**Using strain along [111] under uniaxial stress to steer HfRu (CsCl type) toward a chosen density**

At which strain along [111] under uniaxial stress does the density of HfRu (CsCl type) reach 13.91 g/cm³, within 0.01 g/cm³? We answer this with r2SCAN calculations in VASP. We can only run the calculations at -1.5, 0, +1.5 and +3 %.

First setting: +3 %. Result: 13.69 g/cm³. So far the result is too low. We know that stretching a crystal usually lowers its density, so the next run uses 0 %. It gives 13.84 g/cm³. A linear estimate based on the last two runs gives −1.4 %. Next is −1.5 %, the closest available setting, with a result of 13.92 g/cm³. That result is close enough to the target of 13.91 g/cm³, and we stop after three runs.